Which of these 11 films that contain aluminium has a band gap of 1.59 eV, within 0.09 eV? The band gap is calculated for one candidate at a time with LDA in Quantum ESPRESSO.

Here is the mean nearest-neighbour distance of each candidate, from earlier calculations.

<table>
<tr><th>candidate</th><th>crystal structure</th><th>film</th><th>mean nearest-neighbour distance (Å)</th></tr>
<tr><td>AlGa3O6(100)</td><td>–</td><td>12 Å, Al at the surface</td><td>1.84</td></tr>
<tr><td>Al4As3P(10-10)</td><td>–</td><td>14 Å, P at the surface</td><td>2.38</td></tr>
<tr><td>AlGaO3(001)</td><td>C2/m</td><td>11.0 Å</td><td>1.83</td></tr>
<tr><td>AlSb(110)</td><td>zinc blende</td><td>6.5 Å</td><td>2.64</td></tr>
<tr><td>YScAl2N4(110)</td><td>–</td><td>8 Å, Y at the surface</td><td>2.04</td></tr>
<tr><td>GaAlP2(100)</td><td>P-4m2</td><td>5.8 Å</td><td>2.32</td></tr>
<tr><td>Al4SbAs3(10-10)</td><td>–</td><td>14 Å, Sb at the surface</td><td>2.45</td></tr>
<tr><td>Al2CO(11-20)</td><td>P-6m2</td><td>6.9 Å</td><td>1.91</td></tr>
<tr><td>Al4InSbAs4(010)</td><td>Imm2</td><td>4.1 Å</td><td>2.43</td></tr>
<tr><td>MgAl2Ru3(110)</td><td>–</td><td>12 Å, Mg at the surface</td><td>2.54</td></tr>
<tr><td>TiAl2Ru3(110)</td><td>–</td><td>12 Å, Ti at the surface</td><td>2.53</td></tr>
</table>

We can use a trend seen before in films that contain aluminium: a larger mean nearest-neighbour distance mostly comes with a smaller band gap. It points to the next candidate.

The search opens with Al4As3P(10-10), whose band gap is 1.48 eV. The last result sits below the target. Next comes YScAl2N4(110), with its smaller mean nearest-neighbour distance of 2.04 Å, and it gives 0.22 eV. With YScAl2N4(110) the result moved further from the target, so the mean nearest-neighbour distance is only a rough guide. We continue. Since the result is too low, we turn to AlGaO3(001), which has a smaller mean nearest-neighbour distance (1.83 Å). It gives 1.62 eV. This crystal meets the target, and we stop.